The target is a formation energy of -0.7738 eV/atom for Mo2TeS3 (single layer), within 0.0100 eV/atom, and the setting to be found is the share of S replaced by Se. All runs use PBEsol in Quantum ESPRESSO. Runs are possible at 0, 16.7, 66.7, 83.3 and 100 % and at no other setting.

A first run at 83.3 % gives -0.6089 eV/atom. The value is above the target. With only one run it is not yet clear which direction lowers it, so the next run is at 100 %, which gives -0.5763 eV/atom. The last step went the wrong way, so the next run is at 66.7 %, on the other side. It gives -0.6430 eV/atom. A linear estimate from the last two runs puts the target at about 1 %. We run the nearest available setting, 0 %, and get -0.7803 eV/atom. This meets the tolerance, and no further runs are needed.